Matching a wanted bulk modulus among crystals of three elements

The question is which of 14 crystals of three elements has a bulk modulus of 244.0 GPa, within 5.0 GPa. The bulk modulus is calculated with GFN1-xTB in tblite, for one candidate at a time. Earlier calculations give the volume per atom for every candidate. They are listed below.

| candidate | volume per atom (Å³) |
|---|---|
| B3AsP2 (Pmm2) | 12.337 |
| ZrW3Se8 (P-6m2) | 20.065 |
| Ti4CN3 (Pm-3m) | 9.373 |
| Si3GeSn4 (Cm) | 27.423 |
| Al2GaAs3 (Cmc2_1) | 22.409 |
| Ga2InP3 (Imm2) | 23.390 |
| Al5AsP4 (Imm2) | 21.455 |
| Si3PbC4 (P-43m) | 12.422 |
| Al3As2P (P3m1) | 21.514 |
| Al2GaAs3 (Cc) | 22.419 |
| Al4SbP3 (P-43m) | 22.099 |
| Si4Ge3Sn (Fmm2) | 23.770 |
| Al4AsP3 (Pm-3m) | 16.954 |
| AlGa2P3 (I-4m2) | 22.105 |

Earlier work on crystals of three elements gives a rule. A larger volume per atom mostly means a lower bulk modulus. The search follows this rule.

First, Si4Ge3Sn is calculated. The result is 79.1 GPa. This lies below the target. A crystal with a smaller volume per atom is tried next: Ti4CN3, at 9.373 Å³. The result is 245.6 GPa. Ti4CN3 gives 245.6 GPa, which meets the target.